**Finding a crystal with a given maximum gap near the Fermi level among point defects in crystals that contain antimony**

This section searches 14 point defects in crystals that contain antimony for one with a maximum gap near the Fermi level of 0.484 eV, to within 0.020 eV. Candidates are calculated one at a time with LDA in CP2K 2026.2.

The distance to the site's neighbours of each candidate, known from earlier calculations, is listed in the table below.

| candidate | crystal structure | defect | mean distance to neighbours (Å) |
|---|---|---|---|
| InAlSb2 | R3m | Cd-doped, −1% biaxial strain in the (0001) plane, cell of 28 atoms | 2.737 |
| BiSbTeSe2 | Cm | P-doped, cell of 30 atoms | 2.710 |
| Al5InSb6 | Pm | 16.7% Sn | 2.666 |
| InSbTe2S | R3m | Br-doped, cell of 35 atoms | 3.063 |
| Sb2TeSeS | R3m | P-doped, −1.5% biaxial strain in the (0001) plane, cell of 35 atoms | 2.800 |
| GeBi2Sb2Te7 | P3m1 | Zr-doped, cell of 36 atoms | 2.916 |
| Al4Ga4SbAs7 | Pm | Zn-doped, cell of 32 atoms | 2.418 |
| Al6SbAs4P | C222 | 6.25% Te | 2.669 |
| GeSb2Te2Se2 | R3m | Cl-doped, cell of 28 atoms | 3.034 |
| Cs2AgSbBr6 | Fm-3m | S-doped, cell of 30 atoms | 2.401 |
| Sb2TeSe2 | R3m | 25% I, −1% biaxial strain in the (0001) plane | 3.123 |
| Zr3Ni3Sb4 | I-43d | 6.25% Sn | 2.511 |
| Sb2S3 | Pnma | 8.33% P | 2.593 |
| PbSb2Te4 | R-3m | Br-doped, cell of 28 atoms | 3.042 |

Among point defects in crystals that contain antimony, earlier results show that those with a larger distance to the site's neighbours mostly have a smaller maximum gap near the Fermi level. This trend guided the choice of candidates. As a starting point, P-doped BiSbTeSe2 is calculated, giving a maximum gap near the Fermi level of 0.208 eV. This is too low, so a crystal with a smaller distance to the site's neighbours is tried next: Zn-doped Al4Ga4SbAs7, whose distance to the site's neighbours is 2.418 Å. It gives 0.491 eV. With this result the search is complete: this crystal is the one that was looked for, and it took two runs to find it.